The question here is at which biaxial strain in the (111) plane the density of ZnO (zinc blende) reaches 5.611 g/cm³, within 0.010 g/cm³. I answer it with calculations using Tersoff in LAMMPS. The setup allows runs at -2, -1, 0, +1 and +2 %, with no settings in between or beyond these.

First run: at 0 %, the value is 5.730 g/cm³. The value so far is too high. Since stretching a crystal usually lowers its density, the next run moves to +2 %, which gives 5.614 g/cm³. The result is within the tolerance, so no further runs are needed. The search took two runs in total.